The question is which biaxial strain in the (010) plane gives ScAlO3 (Pnma) a volume per atom of 9.131 Å³, within 0.010 Å³. Runs at several settings with PBEsol in VASP answer it. For reference, the available settings are -1.5, -0.75, 0, +0.75 and +1.5 %, and no others.

The first run, at +1.5 %, gives 9.430 Å³. So far the result is too high, and stretching a crystal usually gives it more volume. The search therefore continues with +0.75 %, and the value becomes 9.352 Å³. A straight line through the last two runs reaches the target at about -1.38 %. The nearest available setting is -1.5 %, which gives 9.135 Å³. This falls within the tolerance, so the search is complete.